## Matching a prescribed density within a set of crystals of two elements

One at a time, 13 crystals of two elements are calculated with PBE in VASP until one gives a density of 5.49 g/cm³ within 0.40 g/cm³.

Known values of mean atomic mass for all candidates are given in the following table.

| candidate | structure | mean atomic mass (u) |
|---|---|---|
| SiTe3 | P6_3/mmc | 102.72 |
| WTe | CsCl type | 155.72 |
| Mg3C | Fm-3m | 21.23 |
| PtGe | NiAs type | 133.86 |
| SiSn5 | P-62m | 103.61 |
| Cr2Pd | antifluorite | 70.14 |
| Ti3Se | P-6m2 | 55.64 |
| AgOs2 | I4/mmm | 162.78 |
| CsAs | WC type | 103.92 |
| NaI | Cmcm | 74.95 |
| Ru3N | Cu3Au type | 79.30 |
| SbP | rock salt | 76.37 |
| Si4C | I4/mmm | 24.87 |

Within crystals of two elements, previous results link a higher mean atomic mass mostly to a higher density. The next candidate is chosen with this in mind.

Starting with SiTe3 yields 5.92 g/cm³. A lower mean atomic mass is needed, and Ru3N (79.30 u) is calculated next, returning 10.37 g/cm³. With Ru3N, the rule of thumb based on mean atomic mass fails, and the result moves away from the target. The search continues. Next is Si4C, whose mean atomic mass of 24.87 u is lower. Its result is 3.32 g/cm³. Linear estimation from the latest pair suggests a mean atomic mass near 41.62 u, so Ti3Se (55.64 u) is next, yielding 5.25 g/cm³. This crystal is the one sought, and the search ends after four runs.